Setting the volume per atom of Y2MgO4 (I4/mmm) by varying the pressure

The task is to find the pressure that brings the volume per atom of Y2MgO4 (I4/mmm) to 11.90 Å³, within 0.03 Å³. Each run is a calculation with PET-OMat-S in UPET. Calculations are available only at the following settings: 0, 2, 4 and 8 GPa.

We begin at 0 GPa. The result is 12.22 Å³. The current value is too high. We recall that pressure lowers the volume per atom. This points to 4 GPa as the next setting, and the calculation gives 11.91 Å³. That value falls within the tolerance, and the search stops here.